Calculations with PBE in CP2K are used to find at which biaxial strain in the (10-10) plane the band gap of Li2NbBiO6 (R3) comes to 1.24 eV, within 0.01 eV. Only the settings -2, -1, 0, +1 and +2 % can be used.

At 0 %, the first run gives 1.33 eV.

Too high. A second run at +1 % is needed to see the trend. It gives 1.24 eV.

This meets the target. At +1 % the value is 1.24 eV. The search took two runs.